The aim of this search is to find the thickness of a film with (0001) faces at which the mean nearest-neighbour distance of Rh (hcp) reaches 2.6899 Å, within 0.0020 Å. Each run is a PBE calculation in GPAW. The set of settings for which runs can be carried out is fixed to 4.4, 8.8, 13.2 and 17.5 Å.

A first run is made at 4.4 Å. It gives 2.6461 Å. With the first run at the edge of the available settings already too low, the search can only continue in one direction. It proceeds to 8.8 Å, where the result is 2.6815 Å. The last step helped without going far enough, so the search goes on to 13.2 Å. There the result is 2.6841 Å. The direction was right, and the next run goes further along it, to 17.5 Å. The result there is 2.6902 Å. With this result inside the tolerance, the workflow stops, having used four runs in total.

The table below lists every run described above, in the order in which it was made.

| thickness (Å) | mean nearest-neighbour distance (Å) |
|---|---|
| 4.4 | 2.6461 |
| 8.8 | 2.6815 |
| 13.2 | 2.6841 |
| 17.5 | 2.6902 |